Problem: which of 10 crystals of space group Cmc2_1 has a band gap of 1.3 eV, within 0.2 eV? The band gap is calculated with LAK in VASP, one candidate at a time. All structures come from an earlier relaxation with PBE, a different method. The mean atomic mass of each candidate is already known:

```
candidate	mean atomic mass (u)
La2Ti2O7	44.1
Si2N2O	20.0
PdBi	157.7
LiSi2N3	17.5
HfSiTe4	119.5
Cd3Se2S	87.9
MnS	43.5
LaTaN2F2	64.3
AlIn2N3	49.8
Ti2N2O	27.9
```

Since earlier results for crystals of space group Cmc2_1 mostly pair a higher mean atomic mass with a smaller band gap, this trend directs the search.

Candidate one, Ti2N2O, has a band gap of 2.5 eV.

Too high. Next is AlIn2N3, chosen for its higher mean atomic mass of 49.8 u, and it gives 1.6 eV.

By a linear estimate from the last two results, the target lies at a mean atomic mass near 57.1 u. Closest among the rest is LaTaN2F2, at 64.3 u, which gives 2.9 eV.

With LaTaN2F2, the result moved away from the target, which the rule of thumb did not predict. Mean atomic mass is not everything, and the search continues. To bring the value down, Cd3Se2S is taken next, since its mean atomic mass is higher (87.9 u). The result is 1.4 eV.

That matches the target of 1.3 eV, and the search stops after four runs.